The question addressed was which of 9 crystals of four elements would have a density of 6.52 g/cm³ with a tolerance of 0.20 g/cm³. Calculations with rev-vdW-DF2 in VASP 6.6.1 were performed on one candidate at a time. For all candidates, the mean atomic mass was available beforehand. The values are listed below.

\begin{tabular}{lrr}
\hline
candidate & structure & mean atomic mass (u) \\
\hline
TaW2MoSe8 & Pmm2 & 106.36 \\
PtW2Te4Se2 & P3m1 & 136.79 \\
Pt2AsPSe6 & Cm & 96.99 \\
Ta3WTe7Se & Pm & 141.57 \\
Zr2TiMoS8 & P2/m & 48.56 \\
MgGeCS & Pmm2 & 35.25 \\
CrMoSnSe6 & P3m1 & 82.28 \\
TiSiP2I2 & Pm & 65.28 \\
ZnNiPBr & R3m & 58.74 \\
\hline
\end{tabular}

Earlier results for crystals of four elements showed that those with a higher mean atomic mass mostly had a higher density, and this guided the choice of candidates.

1. The search began with Zr2TiMoS8, which gave a density of 4.03 g/cm³.
2. To raise the result, a candidate with a higher mean atomic mass was selected, namely Pt2AsPSe6 (96.99 u). It gave 7.10 g/cm³.
3. By a linear estimate from the two latest results, the target corresponds to a mean atomic mass of about 87.84 u. The closest remaining candidate, CrMoSnSe6 at 82.28 u, yielded 6.22 g/cm³.

The search ended without a match. The results so far, together with the rule that guided the search, placed the mean atomic mass of the wanted crystal between 82.28 u and 96.99 u, but none of the untried candidates had a mean atomic mass in that range. The closest result was that of CrMoSnSe6, at 6.22 g/cm³.